The strain along [100] under uniaxial stress at which the mean nearest-neighbour distance of Si3Ge3Sn2 (Cm) reaches 2.472 Å, within 0.001 Å, was sought by calculations at the GFN1-xTB level with tblite. Only the settings -2, -1, 0, +1 and +2 % can be used for the runs.

The search was started at -1 %. The result was 2.459 Å.

So far the result is too low. It is known that stretching a crystal usually moves its atoms apart. Accordingly, 0 % is chosen as the next setting, and 2.463 Å is obtained.

A linear estimate from the two most recent runs gives about +2.2 %. Since +2 % is the nearest available setting, it was used. The result was 2.472 Å.

The target of 2.472 Å is thus met within the tolerance, and the search is ended after three runs.